# Tuning the mean nearest-neighbour distance of ThZn2 (P6/mmm) by shear strain between [1-100] and [11-20]

This exercise finds the shear strain between [1-100] and [11-20] giving ThZn2 (P6/mmm) a mean nearest-neighbour distance of 2.761 Å, within 0.002 Å. All runs are PBEsol calculations in the unnamed plane-wave code. The choice of settings is limited to 0, +1.2, +2.4 and +3.6 %.

Starting at 0 % gives 2.778 Å.

The first result, taken at an end of the range, was too high. This leaves only one direction open. Running with +1.2 % gives 2.762 Å.

This meets the target of 2.761 Å within the tolerance, and the search stops.